Using PBEsol in VASP 6.6.1, I searched for the biaxial strain in the (110) plane at which Ba2ZrPbO6 (P4/mmm) has a minimum direct gap of 1.585 eV, with a tolerance of 0.010 eV. The geometries come from an earlier relaxation with PBE. In practice, runs were possible at the following settings and no others: -1, -0.5, 0, +0.5 and +1 %.

A first run was made at +0.5 %, and the result is 1.469 eV. The result is too low, and a second point is needed to know which way to go. At -0.5 % the value is 1.584 eV. The result is within the tolerance of the target, so the search finished after two runs.